**AlGa7N8 (Cm): finding the right pressure for a target change in volume per atom**

Task: tune the pressure until AlGa7N8 (Cm) has a change in volume per atom of −1.4 %, within 0.2 %. All runs are PBEsol in VASP. The available settings are limited to 2, 4, 6 and 8 GPa, and the answer must be sought among these.

We started at 4 GPa and got −2.0 %. Below target. A second run at 8 GPa should show the direction. It gives −3.8 %. Going by a linear estimate, about 2.7 GPa. The nearest setting is 2 GPa, giving −1.0 %. Neither 2 GPa nor 4 GPa gets within the tolerance of the target, although −1.4 % lies between their results and the two settings are neighbours. The nearer one is 2 GPa, with −1.0 %. A straight line through both results crosses −1.4 % at about 2.8 GPa.